## Which of the crystals of four elements has the minimum direct gap we want

Here the search runs over 9 crystals of four elements: the aim is a minimum direct gap of 1.147 eV, within 0.090 eV, and each candidate is calculated on its own with AM05 in Quantum ESPRESSO.

The candidates and their known values of mean atomic mass are these:

| candidate | mean atomic mass (u) |
|---|---|
| Sc2HfGeO7 (Cm) | 41.2 |
| Li2TaNbO6 (R-3) | 38.4 |
| CaMgAsI (Pmm2) | 66.6 |
| ZnCdSn2O6 (R3) | 51.1 |
| LiYRhSb (F-43m) | 80.1 |
| LaAl2BiO6 (P4/mmm) | 49.8 |
| GaInBP3 (P3m1) | 48.0 |
| InGaZnO4 (R3m) | 44.8 |
| LaYAl2O6 (P4/mmm) | 37.8 |

The choice is guided by what earlier results show for crystals of four elements: those with a higher mean atomic mass mostly have a smaller minimum direct gap.

1. Beginning with ZnCdSn2O6, we obtain a minimum direct gap of 1.279 eV.
2. Since the value is above the target, a crystal with a higher mean atomic mass comes next. CaMgAsI, whose mean atomic mass is 66.6 u, yields 1.400 eV.
3. Here the rule of thumb fails: the value for CaMgAsI moves away from the target, so the mean atomic mass cannot be all that matters. The search carries on. Since the value is above the target, a crystal with a higher mean atomic mass comes next. LiYRhSb, whose mean atomic mass is 80.1 u, yields 1.177 eV.

This crystal is the one the search set out to find.